I want to know at which biaxial strain in the (0001) plane the density of InTlS3 (R3m) reaches 6.092 g/cm³, within 0.008 g/cm³. I answer this with PBE+D3(BJ) calculations in Quantum ESPRESSO 7.5. The available runs cover -1, 0, +1 and +2 % and nothing in between.

Starting at 0 %, I obtain 6.141 g/cm³.

At this point the value was too high, and it is known that stretching a crystal usually lowers its density. Following that, I tried +2 %, which gave 6.042 g/cm³.

Drawing a straight line through the last two results puts the target at about +1.0 %. At +1 %, the nearest setting I can use, the result is 6.089 g/cm³.

This result meets the target within the tolerance, and three runs were enough.

Below is the full set of runs mentioned above, from first to last.

```
strain (%)	density (g/cm³)
0	6.141
2	6.042
1	6.089
```